**Effective hole mass across crystals that contain germanium**

Using PBEsol in GPAW 26.7.0, candidates from 9 crystals that contain germanium are calculated one after the other until one has an effective hole mass within 0.070 mₑ of 1.151 mₑ. Relaxation of the structures was done separately, with PBE, ahead of these runs. Previous calculations give these minimum direct gaps for the candidates.

| candidate | structure | minimum direct gap (eV) |
|---|---|---|
| Si7Ge | I-42m | 0.59 |
| ZrSi2GeO8 | Pm | 1.46 |
| Si5GeC6 | P3m1 | 3.01 |
| GeSnO3 | C2/c | 1.63 |
| SiGeSn2O8 | Cmmm | 1.04 |
| GePb2SeS2 | P3m1 | 0.45 |
| Si2GeCO8 | P3 | 4.11 |
| HfSiGe2N4O2 | P1 | 2.75 |
| Ge3SnO8 | Cmmm | 0.55 |

Guiding the choice: in earlier results for crystals that contain germanium, those with a larger minimum direct gap mostly had a larger effective hole mass.

Starting with GePb2SeS2, the result is 0.179 mₑ.

With the value too low, GeSnO3 comes next for its larger minimum direct gap of 1.63 eV, and it gives 1.187 mₑ.

Close enough to 1.151 mₑ. This crystal is the one, found after two runs.